# Reaching a set mean nearest-neighbour distance in KNaI2 (R-3m) by adjusting the biaxial strain in the (0001) plane

This section searches for the biaxial strain in the (0001) plane at which KNaI2 (R-3m) has a mean nearest-neighbour distance of 3.3286 Å, within 0.0030 Å. The runs use PBEsol in SIESTA 5.4.2. At present, the runs are limited to -3, -1.5, 0, +1.5 and +3 %.

Starting at 0 % gives a value of 3.2953 Å.

So far the result is too low, and stretching a crystal usually moves its atoms apart. This points to +3 % as the next setting. It gives 3.3297 Å. Since this lies within the tolerance of the target, no further runs are needed.